At which pressure does the minimum direct gap of Ba2ZrTiO6 (P4/mmm) reach 3.820 eV, within 0.010 eV? Calculations with HSE06 in VASP answer this. Before these calculations, the structures had been relaxed with PBE. The settings available for runs are 0, 4, 8 and 16 GPa, and no others.

The search begins with a run at 0 GPa, which gives 3.748 eV. The first run at an extreme setting gave a value that was too low. This leaves settings on one side only. We therefore try 8 GPa. The result is 3.894 eV. A straight line through the last two runs reaches the target at about 3.9 GPa. The nearest available setting is 4 GPa. It gives 3.825 eV. The tolerance is met, so the search ends. It took three runs in total.